Which of 12 crystals of 5 elements has a band gap of 2.5 eV, within 0.1 eV? We calculate the band gap with PBEsol+D3(BJ) in GPAW 26.7.0, one candidate at a time. All structures here are relaxed beforehand with r2SCAN. For each candidate, the table gives the known mean atomic mass.

| candidate | mean atomic mass (u) |
|---|---|
| CsRbAl2As2O7 (Imm2) | 41.1 |
| Mg2Zn2SiSnO8 (Imm2) | 32.4 |
| Zn3Ga3Sb2AsS3 (Cm) | 68.3 |
| Al2GaInAs2P2 (Cm) | 56.3 |
| CdCu4HgSn2Te8 (Amm2) | 114.1 |
| Cs3RbLi2In2Cl12 (R3m) | 57.7 |
| Ga3B2SbAs3N3 (P31m) | 51.6 |
| Zn3CdTeSe2S (Pmm2) | 78.3 |
| ZnGa2In2CdO8 (Pm) | 48.2 |
| Cu4Hg2GeSnS8 (Amm2) | 68.9 |
| KPH2SeO3 (Cm) | 24.9 |
| ZnGa2In2CuO8 (Pm) | 44.7 |

The choice follows a trend seen in earlier results for crystals of 5 elements. Those with a higher mean atomic mass mostly have a smaller band gap. Our first choice, Ga3B2SbAs3N3, yields 0.0 eV. The result falls short, so we pick KPH2SeO3, whose mean atomic mass is lower at 24.9 u. We obtain 3.9 eV. We fit a straight line to the last two results and read off a mean atomic mass of about 34.5 u. Next is Mg2Zn2SiSnO8, whose mean atomic mass of 32.4 u is closest. It gives 1.9 eV. After three runs, we stop the search. The rule and the results point to a mean atomic mass between 24.9 u and 32.4 u, and no candidate we have not yet tried lies in that window. Mg2Zn2SiSnO8 comes closest, with 1.9 eV.